This section determines the pressure that brings the lattice parameter c of In2AsP (P-4m2) to 5.9238 Å within 0.0030 Å. The calculations use PET-OMAD-S in UPET. The calculations cover only the settings 0, 0.5, 1 and 2 GPa.

We start the search at 0 GPa, which gives 5.9873 Å.

So far the value is too high. Given that pressure usually shortens the lattice parameters, the search turns to 1 GPa, where the calculation yields 5.9542 Å.

A linear estimate from the last two runs places the target near 1.92 GPa. We run at 2 GPa, the closest available setting, and obtain 5.9231 Å.

The result is close enough to the target of 5.9238 Å, so no further run is needed.

For reference, the next table gathers all of these runs in the sequence in which they were performed.

| pressure (GPa) | c (Å) |
|---|---|
| 0 | 5.9873 |
| 1 | 5.9542 |
| 2 | 5.9231 |